The question was which of 13 crystals of space group P4_2/mnm has a maximum zone-centre phonon frequency without LO shift of 846.4 cm⁻¹, within 20.0 cm⁻¹. The maximum zone-centre phonon frequency without LO shift was calculated with SevenNet-l3i5 in SevenNet 0.13.0, for one candidate at a time. For each candidate the volume per atom was known beforehand from earlier calculations, as shown in the following table.

<table>
<tr><th>candidate</th><th>volume per atom (Å³)</th></tr>
<tr><td>ZnO</td><td>13.00</td></tr>
<tr><td>Zn3Co</td><td>15.54</td></tr>
<tr><td>Ta2CdO6</td><td>12.82</td></tr>
<tr><td>SnO2</td><td>12.61</td></tr>
<tr><td>Na3AgO3</td><td>15.28</td></tr>
<tr><td>LuPd4P2</td><td>16.22</td></tr>
<tr><td>MgNb2O6</td><td>11.91</td></tr>
<tr><td>LuPt4P2</td><td>16.57</td></tr>
<tr><td>Al3Co</td><td>15.28</td></tr>
<tr><td>LuCo4P2</td><td>12.38</td></tr>
<tr><td>ZnBi2O6</td><td>13.51</td></tr>
<tr><td>CuBi2O6</td><td>13.48</td></tr>
<tr><td>Ta2ZnO6</td><td>11.88</td></tr>
</table>

Among crystals of space group P4_2/mnm, earlier results indicate that the maximum zone-centre phonon frequency without LO shift is mostly lower where the volume per atom is larger. This served as a guide in the search.

1. The search was started with ZnBi2O6, which gave 603.9 cm⁻¹.
2. Too low a result was obtained, and the next candidate, Ta2ZnO6, was picked for its smaller volume per atom of 11.88 Å³. Its result is 849.7 cm⁻¹.

This agrees with the target of 846.4 cm⁻¹ within the tolerance, and the search was concluded with this crystal. In total, two runs were made.